### Finding the strain along [001] under uniaxial stress that gives Ga2Se3 (Cc) the volume per atom we want

Suppose we want the volume per atom of Ga2Se3 (Cc) to be 25.08 Å³, give or take 0.03 Å³. What strain along [001] under uniaxial stress is needed? Calculations with PET-MAD-S 1.6, using UPET, will tell us. We are limited to a fixed set of settings here, namely -2, -1, 0, +1 and +2 %, so no other values can be chosen.

The first run, at 0 %, gives 25.21 Å³. At the moment the value is too high. It helps to recall that stretching a crystal usually gives it more volume. Following this, we choose −2 %, and the result is 24.95 Å³. If we draw a straight line through the last two results, it meets the target at roughly −1.0 %. We therefore run at −1 %, the closest available setting, and get 25.07 Å³. That is close enough to the target of 25.08 Å³, and we can stop.